Which of 10 crystals of space group P4/mmm that contain tungsten has a shear modulus of 107.1 GPa, within 4.0 GPa? We calculate the shear modulus for one candidate at a time. Each run uses r2SCAN in the unnamed plane-wave code. The table below lists the mean nearest-neighbour distance of each candidate from earlier calculations.

| candidate | mean nearest-neighbour distance (Å) |
|---|---|
| Ta2PtW | 2.792 |
| Al5CuRuW | 2.618 |
| VWSi4 | 2.540 |
| TaNbW2 | 2.794 |
| Ti2Al5W | 2.750 |
| Ta2IrW | 2.773 |
| TiAlW2 | 2.659 |
| Al6CuW | 2.705 |
| NbW3 | 2.768 |
| NbWSi4 | 2.632 |

Earlier data on crystals of space group P4/mmm that contain tungsten help here. In these, the shear modulus is mostly lower where the mean nearest-neighbour distance is larger. This tells us which candidate to try.

The first candidate is Ti2Al5W. Its shear modulus comes out as 75.5 GPa. Too low. We move to a smaller mean nearest-neighbour distance and choose Al6CuW (2.705 Å). The result is 31.0 GPa. Against the rule of thumb, Al6CuW moved the result away from the target. So the mean nearest-neighbour distance does not explain everything. The search continues. We are below the target. Next is VWSi4, with a smaller mean nearest-neighbour distance of 2.540 Å. Its result is 183.3 GPa. A linear estimate from the last two results points to a mean nearest-neighbour distance near 2.623 Å. The closest remaining candidate is Al5CuRuW (2.618 Å). The result is 108.3 GPa. The value agrees with 107.1 GPa within the tolerance. So this crystal is the one we wanted.